The aim is to find the biaxial strain in the (10-10) plane at which the Fermi velocity of NbP (WC type) equals 3.423 ×10⁵ m/s to within 0.020 ×10⁵ m/s. Calculations were performed with PBEsol in VASP. Within this data set, the setting takes the values -2.25, -1.5, -0.75 and 0 % only.

The search starts at 0 %, with a result of 3.061 ×10⁵ m/s. An end setting was used first and its value is too low. Only one side is left to search, and -0.75 % comes next, with 3.135 ×10⁵ m/s. Moving on in the same direction to -1.5 % gives 3.277 ×10⁵ m/s. The last two results, connected by a straight line, meet the target at about -2.27 %. At -2.25 %, the closest available setting, the result is 3.430 ×10⁵ m/s. This value lies within the tolerance of the target, and the search stops here.